## Picking one of the crystals of space group P-43m that contain arsenic by its effective electron mass

The task was to find a crystal with an effective electron mass of 0.45 mₑ, within 0.07 mₑ, among 11 crystals of space group P-43m that contain arsenic. Calculations used PBE in VASP 6.6.1, one crystal after another.

The band gap of every candidate was already known from earlier calculations. Here they are.

```
candidate	band gap (eV)
Y2Mg3As4	1.32
Ti4Co4SbAs3	1.19
Ga4As3P	0.48
Al4As3P	1.38
GaAl3As4	1.02
NbTl6AsSe8	0.88
Zr4Co4Sb3As	1.04
Ga3BAs4	0.53
Al4SbAs3	0.72
Li4Zn3CdAs4	0.34
Al4AsP3	1.31
```

Earlier results for crystals of space group P-43m that contain arsenic showed a pattern. Those with a larger band gap mostly had a larger effective electron mass. This guided the choice.

We started with Ga4As3P. It gave 0.03 mₑ. The value fell short, so we moved to a larger band gap. Al4SbAs3, at 0.72 eV, gave 0.13 mₑ. Below the target. A crystal with a larger band gap was needed. We took NbTl6AsSe8 (0.88 eV), which gave 0.39 mₑ. That was within the tolerance, so this crystal was the one sought. No more crystals were tried.